**The density of states near the Fermi level as a selection criterion for crystals of space group P-3m1 that contain palladium**

Target: a density of states near the Fermi level of 0.203 states/eV per atom, within 0.050 states/eV per atom, among 10 crystals of space group P-3m1 that contain palladium. Method: PBE in CP2K, one candidate per run. Lattice and atomic positions were taken from an earlier relaxation carried out with PBEsol.

As a guide, the mean atomic mass of each candidate, already known, is listed in the following table.

```
candidate   mean atomic mass (u)
Co2Pd                         75
Ni2Pd                         75
In3Pd2                       111
Pd3PtTe4                     128
NiAu2PdSn4                   129
AlPd2Si2                      59
Al3Pd2                        59
PdPt2                        166
Cu2Pd                         78
Co2PdSi6                      44
```

Among crystals of space group P-3m1 that contain palladium, a higher mean atomic mass has mostly gone together with a higher density of states near the Fermi level in earlier results. The search uses this as a guide.

Starting with Ni2Pd, the calculated density of states near the Fermi level is 1.553 states/eV per atom. The result lies above the target, which points to a lower mean atomic mass. The next candidate is Co2PdSi6, with 44 u, and it gives 0.251 states/eV per atom. This crystal is the one that was looked for, so the search ends here.